I wanted to find which of 14 crystals of space group C2 has a band gap of 1.60 eV, within 0.10 eV, calculating the band gap for one candidate at a time with r2SCAN in VASP. I took the structures from an earlier relaxation at the PBE level.

The table below lists the mean atomic mass of each candidate, which was already known.

```
candidate	mean atomic mass (u)
LiTaNbAgO6	48.5
GaIn10Pb	118.8
Hf2Nb4B3C2	71.4
Cs2BiPO4	71.2
Ta2WSi4Ge2	89.3
Cs2BiAsO4	76.7
HfTi2O6	41.1
Cs2BiSbO4	82.6
Sc2Ta2Al3GaSi4	59.6
GaAgSeS	72.2
Hf4NbAlC6	75.5
Sc2GaInN4	41.3
SrZrAl6O12	26.6
Al5Sb2AsP2	51.5
```

To choose among the candidates, I rely on earlier results for crystals of space group C2, which show that those with a higher mean atomic mass mostly have a smaller band gap. I started with GaAgSeS and obtained 0.90 eV. To bring the value up, I picked Sc2Ta2Al3GaSi4, with a lower mean atomic mass (59.6 u), and got 0.00 eV. Against the rule of thumb, Sc2Ta2Al3GaSi4 moved away from the target. Since the mean atomic mass does not decide everything, I carried on. Since the value falls short of the target, I took SrZrAl6O12, whose mean atomic mass is lower at 26.6 u. The result was 3.68 eV. A straight line through the last two results puts the target at a mean atomic mass of about 45.3 u. Of the remaining candidates, LiTaNbAgO6 comes nearest (48.5 u), and it gave 2.70 eV. Since the value exceeds the target, I took Al5Sb2AsP2, whose mean atomic mass is higher at 51.5 u. The result was 1.58 eV. With this result inside the tolerance, I have found the crystal, after five runs.